I look for a minimum direct gap of 3.222 eV, within 0.100 eV, among 12 crystals that contain zinc. The calculations are done with PBE+U in Quantum ESPRESSO, one crystal at a time. Each candidate comes with a known mean atomic mass, given in this table.

| candidate | structure | mean atomic mass (u) |
|---|---|---|
| ZnHgS2 | P3m1 | 82.52 |
| MgZnO2 | Pmn2_1 | 30.42 |
| ZnO | wurtzite | 40.69 |
| ZnCdSe2 | R3m | 83.93 |
| CdZnS2 | R3m | 60.48 |
| ZnO | zinc blende | 40.69 |
| ZnSe | zinc blende | 72.18 |
| Zn4SeS3 | P-43m | 54.58 |
| Mg3ZnO4 | Pm-3m | 25.29 |
| ZnO | rock salt | 40.69 |
| MgZnO2 | P3m1 | 30.42 |
| ZnBeS2 | R3m | 34.63 |

Earlier results for crystals that contain zinc show that those with a higher mean atomic mass mostly have a smaller minimum direct gap. I use this to guide my choice. Starting with ZnO (zinc blende), I get 1.005 eV. That is too low, so I turn to a crystal with a lower mean atomic mass: MgZnO2 (Pmn2_1), at 30.42 u. It gives 2.099 eV. Since the value lies below the target, I choose a crystal with a lower mean atomic mass. This is Mg3ZnO4 (25.29 u), which gives 3.218 eV. This is near enough to 3.222 eV, and I take this crystal as the one sought.